Ionisation energy across films that contain silicon: searching for a target value

To find which of 10 films that contain silicon has an ionisation energy of 8.689 eV within 0.200 eV, I calculated the ionisation energy for one candidate at a time with optB88-vdW in SIESTA. Before these calculations, the structures had been relaxed with a different method, PBE. Earlier calculations give the following band gaps for the candidates:

```
candidate      crystal structure             film  band gap (eV)
Si5Ge(11-20)                P3m1  3.9 Å, H-capped          2.220
SiC(110)             zinc blende  7.7 Å, H-capped          2.240
MgSiN2(010)               Pna2_1           13.0 Å          3.056
TiPtSi(110)         half-Heusler           10.4 Å          0.161
ZnSiN2(11-20)                R3m            4.6 Å          1.016
SiGe5(010)                  Imm2  6.1 Å, H-capped          1.255
ZrSiC2(11-20)             P6_3mc            6.6 Å          0.704
Si2CN4(100)                 Aea2            8.3 Å          3.571
SiO2(0001)                P3_121           11.0 Å          3.701
SiGeO4(110)               C222_1            5.1 Å          4.196
```

What helps in picking candidates is that, for films that contain silicon, earlier results mostly pair a larger band gap with a higher ionisation energy.

I started with ZnSiN2(11-20), which gives 5.711 eV.

We are below the target, so I chose Si2CN4(100), which has a larger band gap (3.571 eV). The calculation gives 6.664 eV.

To bring the value up, the next candidate needs a larger band gap. That is SiGeO4(110), with 4.196 eV, which gives 8.639 eV.

So this crystal is the one, found after three runs.